### A worked example: setting the volume per atom of WMoN2 (P-3m1) through the strain along [0001] under uniaxial stress

This section shows how the strain along [0001] under uniaxial stress needed for a volume per atom of 10.08 Å³ in WMoN2 (P-3m1) can be found by calculation. We accept a deviation of 0.01 Å³ and use PBE in Quantum ESPRESSO. It should be kept in mind that runs are possible at -3.6, -2.4, -1.2 and 0 % and at no other settings.

The first run, at 0 %, gives 10.13 Å³. The value so far is too high. We know that stretching a crystal usually gives it more volume, so the next setting to try is -1.2 %. It gives 10.09 Å³. The value agrees with the target of 10.08 Å³ within the tolerance, which concludes the search after two runs.